**Finding the biaxial strain in the (100) plane that gives Ba2CrCuF8 (Fmmm) a wanted mean nearest-neighbour distance**

This entry determines, by PET-OMat-S calculations in UPET, the biaxial strain in the (100) plane at which Ba2CrCuF8 (Fmmm) attains a mean nearest-neighbour distance of 2.085 Å within 0.001 Å. I can only run calculations at the following settings: -1.5, -0.75, 0, +0.75 and +1.5 %.

The first run, at 0 %, gives 2.080 Å. Because stretching a crystal usually moves its atoms apart, a value that is too low tells me which side to search. I choose +0.75 % and obtain 2.085 Å. This result lies close enough to 2.085 Å, and the search ends after two runs.